Among 10 crystals that contain gallium, I wanted to find one with a band gap of 0.893 eV, allowing 0.100 eV. Rather than calculating all of them, I computed the band gap with PBEsol in FLEUR for one candidate after another. The crystal structures used here had previously been relaxed with PBE. I list here the mean atomic mass of the candidates, a quantity already available for all of them.

| candidate | mean atomic mass (u) |
|---|---|
| GaInSb2 (Cm) | 107.0 |
| GaRu (CsCl type) | 85.4 |
| HfGa (WC type) | 124.1 |
| GaAlN2 (I-42d) | 31.2 |
| AlGaAg2O4 (P-3m1) | 47.1 |
| AlGa3O6 (Cm) | 33.2 |
| Ga2InP3 (Imm2) | 57.9 |
| LaGaO3 (cubic perovskite) | 51.3 |
| YSc2GaN4 (P4mm) | 38.1 |
| AlGa5P6 (P3m1) | 46.8 |

My choice is guided by earlier results for crystals that contain gallium, in which those with a higher mean atomic mass mostly show a smaller band gap.

1. A first calculation, for LaGaO3, gives 3.275 eV.
2. The result is above the target. Moving to a higher mean atomic mass, I took GaInSb2, at 107.0 u, which gives 0.000 eV.
3. A linear estimate from the last two results places the target near a mean atomic mass of 91.8 u. The closest remaining candidate is GaRu (85.4 u), which gives 0.000 eV.
4. Since the value falls short of the target, the next candidate should have a lower mean atomic mass. I chose Ga2InP3 (57.9 u) and obtained 0.948 eV.

I stop here, since this crystal meets the target of 0.893 eV.